The aim is to find the thickness of a film with (110) faces at which Si2Sn (I4_1/amd) has a mean nearest-neighbour distance of 2.394 Å, within 0.003 Å. The runs were made with LDA in CP2K 2026.2. Only the settings 3.5, 5.2, 7 and 8.7 Å are available for runs.

The result of the first run, at 7 Å, is 2.460 Å. With the result too high and only one point so far, a second run at 8.7 Å is needed. It yields 2.463 Å. The change went the wrong way. A run at 3.5 Å, on the other side, follows and gives 2.396 Å. This meets the target of 2.394 Å within the tolerance, and no further runs are needed.